Using VASP with PW91, we looked for the thickness of a film with (100) faces at which Co2SeC (Pmn2_1) attains a density of states near the Fermi level of 0.556 states/eV per atom, accepting results within 0.010 states/eV per atom. We used structures that had previously been relaxed with PBE. Runs are available at 4.2, 5.6, 7 and 8.3 Å and at no other settings.

At 4.2 Å, the starting point, the result is 1.036 states/eV per atom.

Because the first run was already at a limit of the range and came out too high, the remaining choices all fall on one side. 5.6 Å was next in line and produced 0.987 states/eV per atom.

The result moved toward the target without reaching it, so the next run goes further, to 8.3 Å. It yields 0.531 states/eV per atom.

Between 5.6 Å and 8.3 Å the result passes the target. A run at 7 Å, within that range, gives 0.563 states/eV per atom.

This is within the tolerance of the target value, so the search ends here after four runs.